At which strain along [11-20] under uniaxial stress does the band gap of Se (P3_221) attain 0.468 eV, within a tolerance of 0.006 eV? This question is addressed by PBE+D3(BJ) calculations in GPAW 26.7.0. The set of settings at which runs were possible comprises -1.6, -0.8, 0, +0.8 and +1.6 % and no others.

The search starts at 0 % and returns 0.422 eV. This value is too low, and since a single run does not indicate the direction of change, a second run is made at −1.6 %. It gives 0.374 eV.

A linear estimate based on the last two runs places the target near +1.53 %. The closest available setting is +1.6 %, which yields 0.484 eV. A straight line through the last two runs reaches the target at approximately +1.13 %. The nearest available setting, +0.8 %, gives 0.454 eV. Results for the neighbouring settings +0.8 % and +1.6 % lie on either side of the target of 0.468 eV, and neither is within the tolerance. The best available setting is thus +0.8 %, which gives 0.454 eV. Interpolating linearly between the two results yields an estimate of about +1.17 %.